## Tuning the minimum direct gap of Mg5HgSe2S4 (P3m1) by biaxial strain in the (11-20) plane

A series of HSE06 calculations in VASP was undertaken to establish the biaxial strain in the (11-20) plane at which the minimum direct gap of Mg5HgSe2S4 (P3m1) lies within 0.01 eV of 2.12 eV. Runs are possible at -4.5, -3, -1.5 and 0 % and at no other settings.

The initial run was made at 0 % and produced 2.26 eV. The first run used the setting at one end of the range, and its value came out too high. That leaves only the settings on one side, so −3 % is tried next. It gives 2.18 eV.

On a straight-line estimate through the last two results, the target lies at about −5.3 %. The next run was therefore made at −4.5 %, the nearest possible setting, and gave 2.12 eV. The search is therefore complete, having required three runs in total.

The table below gives the complete record of runs, arranged in the order in which they were made.

| strain (%) | minimum direct gap (eV) |
|---|---|
| 0 | 2.26 |
| −3 | 2.18 |
| −4.5 | 2.12 |